**Search over share of Na replaced by Mg for a wanted shear modulus of Na (hcp)**

At which share of Na replaced by Mg does the shear modulus of Na (hcp) reach 3.0 GPa within 0.5 GPa? Determined by calculations with PET-OMAD-S in UPET 0.3.1. Calculations can be run at 0, 16.7, 66.7, 83.3 and 100 % and at no other settings.

First run at 66.7 % gives 10.6 GPa. Too high. One run does not show which way to go, so a second run at 100 %: 19.6 GPa. By a straight line through the last two runs, the target lies at about 39 %. Run at 16.7 %, the nearest available: 4.0 GPa. Correct direction but too small a step. Run at 0 % gives 2.7 GPa. That matches 3.0 GPa within tolerance, and the search stops here, after four runs.

The table lists every run in the order performed.

```
share replaced (%)  shear modulus (GPa)
66.7                               10.6
100                                19.6
16.7                                4.0
0                                   2.7
```